Using the unnamed code with PBEsol, we change the biaxial strain in the (10-10) plane for Si9Ge5 (R3m) until its density lies within 0.005 g/cm³ of 3.453 g/cm³. Only -1, -0.5, 0, +0.5 and +1 % are available as settings for the runs.

Starting point: 0 %, giving 3.491 g/cm³. So far the result is too high, and stretching a crystal usually lowers its density. The search therefore moves to +0.5 % and obtains 3.466 g/cm³. The change helped but was not enough. At +1 %, further along, the result is 3.441 g/cm³. Result: no suitable setting. The target 3.453 g/cm³ falls between the results of the adjacent settings +0.5 % and +1 %, both outside the tolerance. Best is +1 %, with 3.441 g/cm³, and a linear estimate gives about +0.76 %.